We asked at which pressure the density of NaSn2BiO6 (P4mm) reaches 6.783 g/cm³, to within 0.010 g/cm³, and answered this with PBE calculations in VASP. Runs could be performed only at 0, 1.5, 3 and 4.5 GPa.

At 4.5 GPa, the first calculation yields 6.942 g/cm³. Our value is too high. We know that pressure raises the density, so the next setting to try is 3 GPa, and it yields 6.866 g/cm³. The linear estimate based on the last two runs is about 1.4 GPa. At 1.5 GPa, the nearest setting available, the result is 6.786 g/cm³. That result lies within the tolerance, so the search stops after three runs.